To locate the strain along [0001] under uniaxial stress that brings the volume per atom of TaCr3Si4 (R3) to 12.931 Å³ (tolerance 0.009 Å³), we carried out a series of PBEsol calculations with VASP 6.6.1. Calculations are available only at the following settings: 0, +1, +2 and +3 %.

An initial calculation at 0 % yields 12.820 Å³. It is known that stretching a crystal usually gives it more volume. As the value so far was too low, the search moved to +1 %, where the result was 12.876 Å³.

A straight line through the last two runs reaches the target at about +2.0 %. The nearest available setting, +2 %, gives 12.934 Å³. The result is within the tolerance, so no further runs were required.